## The Fermi velocity across crystals that contain selenium and the search for a chosen value

Among 9 crystals that contain selenium, the search is for a crystal with a Fermi velocity of 5.3 ×10⁵ m/s, within 0.1 ×10⁵ m/s, and the candidates are taken one by one and calculated with PBEsol using CP2K. Earlier calculations have already provided the volume per atom for every candidate, and these values are collected below.

```
candidate  structure  volume per atom (Å³)
CuGeTeSe      P4/mmm                 21.23
TlAuSe2        I-4m2                 24.80
Cr2SeS          P3m1                 21.74
HgSbSe2         R-3m                 25.44
AlAuSe2        P-3m1                 19.94
PtTeSe          P3m1                 22.22
CoNiSe2        P-3m1                 14.62
TaPbSe2        P-6m2                 24.18
Cd2TeSe         R-3m                 25.18
```

For crystals that contain selenium, earlier results indicate that a larger volume per atom mostly comes with a higher Fermi velocity. This relation is used to direct the search.

1. Starting with Cr2SeS, the calculation gives a Fermi velocity of 3.3 ×10⁵ m/s.
2. The result is too low, so a candidate with a larger volume per atom is needed, and HgSbSe2, at 25.44 Å³, gives 7.4 ×10⁵ m/s.
3. The last two results, joined by a straight line, point to a volume per atom of about 23.54 Å³. The search therefore continues with TaPbSe2, whose volume per atom of 24.18 Å³ is the closest among those left, and obtains 5.2 ×10⁵ m/s.

It follows that this is the crystal being looked for, found after three runs.